For LaLuS3 (Pnma), the share of La replaced by Sc is varied until the volume per atom comes to 23.6 Å³ within 0.1 Å³. Runs use VASP with r2SCAN. Calculations can be run at 0, 25, 50, 75 and 100 % and at no other settings.

The search starts at 75 % with a result of 22.2 Å³. This is too low, and one run does not show which way to go, so a second run is made at 25 %. It gives 23.6 Å³. This meets the target 23.6 Å³ within the tolerance. The search ends here, after two runs.